# A search among chromium-doped crystals for a given maximum gap near the Fermi level

We look among 9 chromium-doped crystals for one with a maximum gap near the Fermi level of 0.6 eV, within 0.1 eV. The maximum gap near the Fermi level is calculated for one candidate at a time, with HSE06 in the unnamed plane-wave code. For each candidate, the distance to the site's neighbours is known from earlier calculations. The values are as follows.

```
candidate  crystal structure                      defect  mean distance to neighbours (Å)
SiO2                P4_2/mnm  Cr-doped, cell of 48 atoms                           1.8577
HfO2                P4_2/nmc  Cr-doped, cell of 24 atoms                           1.8245
CuInS2                 I-42d  Cr-doped, cell of 40 atoms                           2.4684
InGaZnO4                 R3m  Cr-doped, cell of 28 atoms                           2.0454
MnGa2Se4                 I-4  Cr-doped, cell of 35 atoms                           2.5446
BiFeO3                   R3c  Cr-doped, cell of 40 atoms                           2.1026
Mo3Te4                   R-3  Cr-doped, cell of 28 atoms                           2.6553
Ca2VO3                  C2/m  Cr-doped, cell of 48 atoms                           2.2317
CaF2                fluorite  Cr-doped, cell of 24 atoms                           2.3185
```

In earlier results for chromium-doped crystals, a smaller maximum gap near the Fermi level mostly comes with a larger distance to the site's neighbours. Candidates are chosen with this in mind.

We start with Cr-doped InGaZnO4. It gives 3.1 eV. This is too high, so a crystal with a larger distance to the site's neighbours is next: Cr-doped MnGa2Se4, with 2.5446 Å. It gives 1.9 eV. Too high, so a crystal with a larger distance to the site's neighbours is tried: Cr-doped Mo3Te4, at 2.6553 Å, which gives 0.7 eV. This is the crystal sought. In total, three runs were made.